# Setting the volume per atom of LuYTa2O8 (C2) by adjusting the strain along [010] under uniaxial stress

Using PBEsol in VASP 6.6.1, we look for the strain along [010] under uniaxial stress that brings the volume per atom of LuYTa2O8 (C2) to 11.993 Å³, within 0.010 Å³. We can run calculations at 0, +1, +2 and +3 % and at no other settings.

The search begins with a run at 0 %, giving 11.923 Å³.

So far the result is too low, and we know that stretching a crystal usually gives it more volume. That points to +1 % as the next setting. It gives 11.992 Å³. The result lies within the tolerance, which ends the search after two runs.